The question is at which strain along [110] under uniaxial stress the minimum direct gap of LiZnP (half-Heusler) reaches 2.34 eV, within 0.01 eV. This is answered by calculations with G0W0@PBE in VASP 6.6.1. Geometries were taken from a previous relaxation with PBEsol. Only a fixed set of settings can be used for the runs, namely 0, +0.75, +1.5 and +2.25 %.

A first calculation was made at 0 %, giving 2.44 eV.

The first run was made at an extreme of the available settings, and its result was too high. Only settings on one side therefore remain, so +0.75 % was tried next. This gave 2.39 eV.

A straight line through the last two runs reaches the target at about +1.50 %. The nearest available setting is +1.5 %, which gives 2.34 eV.

The result is close enough to the target of 2.34 eV, and three runs were needed in total.